**Picking one of the crystals that contain vanadium by its density**

Among 11 crystals that contain vanadium, which one reaches a density of 6.6 g/cm³, within 0.3 g/cm³? We calculate the density with PBEsol in VASP, candidate by candidate.

We already know the mean atomic mass of every candidate. It is listed below:

```json
[
  {"candidate": "V3B4", "structure": "Immm", "mean atomic mass (u)": 28.01},
  {"candidate": "VWC2", "structure": "P-3m1", "mean atomic mass (u)": 64.70},
  {"candidate": "VMoS5", "structure": "I4mm", "mean atomic mass (u)": 43.88},
  {"candidate": "Ta2VWN4", "structure": "P3m1", "mean atomic mass (u)": 81.59},
  {"candidate": "Sc4VN5", "structure": "R-3m", "mean atomic mass (u)": 30.08},
  {"candidate": "VCdBiO6", "structure": "P-1", "mean atomic mass (u)": 52.04},
  {"candidate": "VCrB2", "structure": "Amm2", "mean atomic mass (u)": 31.14},
  {"candidate": "NbVNi6", "structure": "C2/m", "mean atomic mass (u)": 62.00},
  {"candidate": "YVAl6", "structure": "Cmmm", "mean atomic mass (u)": 37.72},
  {"candidate": "V2GeSn", "structure": "Pmmm", "mean atomic mass (u)": 73.31},
  {"candidate": "Ti2NbVO8", "structure": "Cmm2", "mean atomic mass (u)": 30.63}
]
```

Among crystals that contain vanadium, a higher mean atomic mass mostly goes with a higher density. Earlier results show this. It guides which candidate to try next. First candidate: Ta2VWN4, with a density of 13.6 g/cm³. Too high. The next choice is YVAl6, whose mean atomic mass is lower, at 37.72 u. Its result is 3.8 g/cm³. Drawing a straight line through the last two results gives about 50.25 u for the mean atomic mass. Of those left, VCdBiO6 (52.04 u) is nearest: 6.5 g/cm³. This is the crystal we wanted. No further candidates are needed.